**Finding a target elastic constant C11 in crystals that contain aluminium**

We search 16 crystals that contain aluminium for one with an elastic constant C11 of 259.9 GPa, within 10.0 GPa. Each candidate is calculated separately with MACE-MPA-0+D3(BJ) in MACE 0.3.16.

Earlier calculations give the mean nearest-neighbour distance of each candidate. They are listed below.

```
candidate    structure  mean nearest-neighbour distance (Å)
Al4AsP3          P-43m                                2.372
GdAl2GaO6           R3                                1.942
AlGaB2N4         P-6m2                                1.661
GaAlSb2          P-4m2                                2.654
Al3GaO6            R-3                                1.870
Al4GaAs5           I-4                                2.454
ScAlIn2N4        P-42m                                1.998
Al8Te2Se3S3       P3m1                                2.449
Al3GaIn2N6        P31m                                1.935
ScAlIn2O6        P-6m2                                2.007
AlInAg2O4        P-6m2                                2.071
Al2GaInSb4       P-4m2                                2.679
Al3InO6            R-3                                1.889
AlGaSe3            R32                                2.513
Al2TeSe            R3m                                2.536
Al4As2PN           I-4                                2.122
```

For crystals that contain aluminium, those with a larger mean nearest-neighbour distance mostly have a lower elastic constant C11. We use this to choose the next candidate.

For Al3InO6, the first candidate, the elastic constant C11 is 383.4 GPa.

Since the result is too high, the next candidate has a larger mean nearest-neighbour distance: Al4As2PN, at 2.122 Å, giving 144.9 GPa.

A line through the last two points suggests a mean nearest-neighbour distance of roughly 2.010 Å. Among those left, ScAlIn2O6 is closest at 2.007 Å and gives 255.2 GPa.

This is the crystal we wanted. We stop here.